Which of 13 films that contain sodium has an electron affinity of 4.10 eV, within 0.10 eV? The electron affinity is calculated for one candidate at a time, with HSE06@PBE in GPAW 26.7.0. Relaxation of the structures preceded these runs and used PBEsol.

For each candidate, the band gap is already known from earlier calculations. The values are:

```
candidate         crystal structure                     film  band gap (eV)
Na4SnS4(001)                P-42_1c                   13.9 Å           3.11
NaBiSe2(11-20)                  R3m                    4.9 Å           2.08
NaInSe2(11-20)                 R-3m                    6.0 Å           1.81
Na3AgO2(111)                      –  13 Å, Ag at the surface           1.53
NaN3(100)                      C2/m                   11.8 Å           5.42
NaBr(110)                 rock salt                   12.6 Å           4.81
NaLiCl2(11-20)                 R-3m                    7.5 Å           6.06
Na2In3AgS6(010)                C2/m                   17.0 Å           2.16
Na2Li3F5(001)                     –  10 Å, Na at the surface           7.51
NaLiS2(010)                    C2/m                    9.2 Å           2.44
NaBiSeS(11-20)                  R3m                    6.1 Å           1.27
Na3Li2I5(110)                     –  11 Å, Li at the surface           4.13
Na3Li3I2Cl4(110)               P2/m                    6.9 Å           5.02
```

For films that contain sodium, earlier results link band gap and electron affinity. A larger band gap mostly means a smaller electron affinity. The next candidate is chosen on that basis.

First: Na4SnS4(001). Result: 3.55 eV. That is too low. Next comes a crystal with a smaller band gap: NaBiSe2(11-20), at 2.08 eV. It gives 3.76 eV. Too low. So the next pick has a smaller band gap. Na3AgO2(111), with 1.53 eV, gives 4.05 eV. This is the crystal the search was for. The search ends.